Calculations with PET-MAD-S 1.6 in UPET 0.3.1, one candidate at a time, should find which of 11 crystals that contain oxygen has a volume per atom of 16.005 Å³ within 0.200 Å³.

The table below lists the mean atomic mass of each candidate, which is already known:

| candidate | structure | mean atomic mass (u) |
|---|---|---|
| RbScTi2O6 | I-42m | 32.2 |
| La2HfPbO6 | R-3 | 76.0 |
| BaSrTi2O6 | Fm-3m | 41.7 |
| AlPO4 | P2_1 | 20.3 |
| Si2Bi2O | I4/mmm | 98.0 |
| BaSrTiSnO6 | F-43m | 48.8 |
| Ba2ScTaO6 | Amm2 | 59.7 |
| Mg3ZnO4 | P3m1 | 25.3 |
| Ba3TiSn2O9 | P-3m1 | 56.1 |
| Li4SO | P4/mmm | 12.6 |
| Ti2N2O | I4/mmm | 27.9 |

Among crystals that contain oxygen, a higher mean atomic mass mostly goes with a larger volume per atom, as earlier results show. The search uses this to choose its candidates. We begin with Ba3TiSn2O9 and obtain 13.652 Å³. This is too low, so the next candidate has a higher mean atomic mass: Ba2ScTaO6, with 59.7 u. It gives 14.070 Å³. A higher mean atomic mass should raise the value, so we try La2HfPbO6 (76.0 u) and find 16.140 Å³. That matches the target of 16.005 Å³, and the search stops after three runs.